## Matching a wanted Debye temperature among crystals that contain niobium

Among 14 crystals that contain niobium, we seek one whose Debye temperature is 519 K, within 10 K. Calculations with PET-OMAD-S in UPET 0.3.1 check the candidates one at a time.

Earlier calculations supply one number per candidate: its volume per atom. The table gives these numbers.

```
candidate,structure,volume per atom (Å³)
Ti2NbVSi4,Pmmm,14.170
NbGe2,Cmcm,16.234
NbRh3,Cu3Au type,14.197
TaNbSb2,Imm2,20.720
HfTa2NbC4,P2/m,11.236
NbAlCu2,Heusler,13.778
Nb6AsP5,Imm2,15.843
NbPd3,I4/mmm,14.976
Nb3V,Fm-3m,16.448
Rb2NbSbO6,Fm-3m,13.073
Nb4W2C3,C2/m,13.269
Nb2V2CN3,P4mm,9.717
NbCu3S4,I-42m,18.071
TaNbN2,P2/m,10.498
```

The choice follows a trend seen in earlier results for crystals that contain niobium. In these crystals, the Debye temperature mostly falls as the volume per atom rises. A larger volume per atom usually means a lower Debye temperature.

1. For NbRh3, the first candidate, the Debye temperature is 481 K.
2. The result is below the target. We turn to a crystal with a smaller volume per atom: Nb4W2C3, at 13.269 Å³. Its result is 358 K.
3. Against expectation, Nb4W2C3 moved the value away from the target. The volume per atom is only part of the story. We keep looking. To bring the value up, we need a smaller volume per atom. Nb2V2CN3 has 9.717 Å³ and gives 652 K.
4. A linear estimate puts the ideal volume per atom at about 11.324 Å³. Among those left, HfTa2NbC4 is nearest with 11.236 Å³. It gives 525 K.

That does it. HfTa2NbC4 gives 525 K, within range of 519 K.